Goal: find the biaxial strain in the (010) plane at which the minimum direct gap of Zr3HfO8 (Pmm2) reaches 7.327 eV, within 0.005 eV. Calculations with GLLB-SC in GPAW 26.7.0. Geometry came from a prior PBE relaxation. The grid of settings is fixed at 0, +1, +2 and +3 %, so every run has to use one of these.

At +3 % the result is 7.241 eV.

Run one sat at the edge of the available settings and came out too low. With one side left to search, +2 % is next. Result: 7.280 eV.

Drawing a line through the last two results gives about +0.8 %. At +1 % the result is 7.326 eV.

This is within tolerance of the target, so the search ends.